**Band gap among crystals that contain tin**

Goal: a band gap of 1.470 eV, within 0.100 eV. Candidates: 11 crystals that contain tin. Method: LDA in FLEUR, one candidate per run. The crystal structures were relaxed beforehand with a different method, HSE06.

The candidates and their known mean atomic mass are listed here.

```
candidate                  mean atomic mass (u)
BaSnO3 (cubic perovskite)                    61
Zn2GeSnO6 (R3)                               42
SrSnO3 (cubic perovskite)                    51
SnS (Cmcm)                                   75
SiGe2SnC4 (I2_12_12_1)                       43
Ca3SnO (Pm-3m)                               51
SiSn (P6_3mc)                                73
GeSnC2 (P-4m2)                               54
Sr2TiSnO6 (Fm-3m)                            44
Sn4TeSeS6 (R3m)                              73
Ba2ZrSnO6 (Fm-3m)                            58
```

The rule for crystals that contain tin is simple. A higher mean atomic mass mostly comes with a smaller band gap. So mean atomic mass guides the search.

We begin with SrSnO3 and get 1.284 eV. The value is too low. A lower mean atomic mass should help, so we try SiGe2SnC4 (43 u). It gives 1.424 eV. The result meets 1.470 eV. This is the crystal we sought, found after two runs.